Among 11 crystals that contain scandium, we want the one that reaches a band gap of 1.27 eV, within 0.20 eV. We compute the band gap with revPBE in FLEUR, one crystal after another. Before these calculations, we relax the crystal structures with a different method, r2SCAN. The mean atomic mass is known for each crystal, and we list it below:

\begin{tabular}{lr}
\hline
candidate & mean atomic mass (u) \\
\hline
La2ScAlO6 (C2/m) & 44.58 \\
Mg2ScNbO6 (P4/mmm) & 28.25 \\
ScGaAu (P6\_3mc) & 103.88 \\
YScAlN3 (Imm2) & 33.81 \\
YScGaN3 (Imm2) & 40.93 \\
ScNbPb2O6 (P4/mmm) & 64.83 \\
ScAlAu (P6\_3mc) & 89.64 \\
Sc2O3 (R-3c) & 27.58 \\
ScAuC (P6\_3mc) & 84.65 \\
Ca2ScNbO6 (P4/mmm) & 31.40 \\
ScAl2InAs4 (P4/mmm) & 64.18 \\
\hline
\end{tabular}

For crystals that contain scandium, earlier results tell us something useful: when the mean atomic mass is higher, the band gap is mostly smaller. So we let the mean atomic mass steer the search. First up is YScAlN3. It comes out at 0.59 eV. Too low. We move to a lower mean atomic mass and take Sc2O3, whose mean atomic mass is 27.58 u. It gives 4.23 eV. A straight line through the last two results puts the target at a mean atomic mass of about 32.65 u. Of the crystals left, Ca2ScNbO6 comes nearest, at 31.40 u, and gives 1.46 eV. So this is the crystal we are looking for, and we stop after three runs.